### Pressure as a control on the lattice parameter a of Bi4Te4SeS (C2/m)

At which pressure does the lattice parameter a of Bi4Te4SeS (C2/m) reach 19.460 Å, within 0.050 Å? We answer this with PBE+D3(BJ) calculations in VASP. The calculations can be set up for the following settings and no others: 0, 2, 4, 6 and 8 GPa.

A first run at 0 GPa returns 19.898 Å.

It is known that pressure usually shortens the lattice parameters. The value so far is too high, so the next run uses 4 GPa, with a result of 19.193 Å.

A straight line through the last two runs reaches the target at about 2.5 GPa. The nearest available setting is 2 GPa, which gives 19.450 Å.

The result lies within the tolerance, and the target of 19.460 Å is met after three runs.

Below, the runs described above are listed in the order they were made.

| pressure (GPa) | a (Å) |
|---|---|
| 0 | 19.898 |
| 4 | 19.193 |
| 2 | 19.450 |